## Selecting one of the crystals of space group P-6m2 by its longitudinal speed of sound

I am looking for a crystal among 9 crystals of space group P-6m2 whose longitudinal speed of sound is 4.678 km/s, give or take 0.100 km/s. Each candidate is calculated separately with PET-OMat-S+D3(BJ) in UPET 0.3.1.

The table below lists the mean nearest-neighbour distance of each candidate from earlier calculations.

```
candidate,mean nearest-neighbour distance (Å)
Cs2V2I3Br3,2.956
CsZnAs,2.908
La2Se2S,2.887
Sc5GaN6,2.115
SrScGeH,2.432
CsZnSb,3.083
LaLuO3,2.287
CsZnP,2.817
LaScO3,2.221
```

Earlier results for crystals of space group P-6m2 show that those with a larger mean nearest-neighbour distance mostly have a lower longitudinal speed of sound. This relation guides the choice among the candidates.

The first candidate is CsZnSb, with a longitudinal speed of sound of 3.135 km/s.

That is too low, so the next candidate should have a smaller mean nearest-neighbour distance. I chose CsZnP, whose mean nearest-neighbour distance is 2.817 Å. It gives 3.760 km/s.

Linear estimate from the last two results: a mean nearest-neighbour distance of about 2.426 Å. Nearest remaining candidate: SrScGeH, with 2.432 Å. Result: 4.708 km/s.

The result meets the target value 4.678 km/s, so this is the crystal I was looking for.